The task: find, among 8 crystals that contain nitrogen, a crystal whose band gap is 1.919 eV within 0.200 eV. We run WC+SOC in GPAW, one candidate at a time. Before these calculations, the structures had been relaxed with PBEsol. This table gives the known mean atomic mass for every candidate.

| candidate | mean atomic mass (u) |
|---|---|
| Ga6As5N (P3m1) | 67 |
| AlN (wurtzite) | 20 |
| GaN (wurtzite) | 42 |
| ZrNbN2 (P-6m2) | 53 |
| ScN (P6_3/mmc) | 29 |
| BN (wurtzite) | 12 |
| Ga3As2N (P3m1) | 62 |
| GaN (zinc blende) | 42 |

In earlier results for crystals that contain nitrogen, the band gap was mostly smaller where the mean atomic mass was higher. This tells us which candidate to try next.

1. Starting with Ga3As2N, we get 0.000 eV.
2. The result falls short, so we pick GaN (wurtzite), whose mean atomic mass is lower at 42 u. We get 1.986 eV.

This is the crystal we were after, found after two runs.